Search among crystals that contain phosphorus for a target band gap

Which of 12 crystals that contain phosphorus has a band gap of 1.41 eV, within 0.20 eV? Candidates are calculated one after another with PW91 in GPAW. The calculations were based on structures previously relaxed with r2SCAN.

Each candidate is listed below together with its known mean atomic mass.

```
candidate  structure  mean atomic mass (u)
AlPO4         P3_121                    20
AlGa2InP4       Amm2                    51
Rb2PbPBr        Cmmm                    98
In3AsP2         Imm2                    80
RuP4          P2_1/c                    45
AlPO4         C222_1                    20
Na2PbPBr        Cmmm                    73
Si5GeP8           Pm                    33
CaZrPd4P4       C2/m                    68
FeP2            Pnnm                    39
AlPO4            I-4                    20
K2PbPBr         Cmmm                    79
```

Earlier results for crystals that contain phosphorus show that those with a higher mean atomic mass mostly have a smaller band gap. This is used to guide the choice of candidates.

In3AsP2 is calculated first, giving 0.21 eV. The result is too low. Na2PbPBr, whose mean atomic mass is lower at 73 u, follows and gives 0.00 eV. The result for Na2PbPBr moved away from the target, against the rule of thumb, so the mean atomic mass is not all that counts. The search is continued. Since the value is too low, AlGa2InP4 is calculated next for its lower mean atomic mass of 51 u. The result is 1.36 eV. The crystal sought is thus identified after three runs.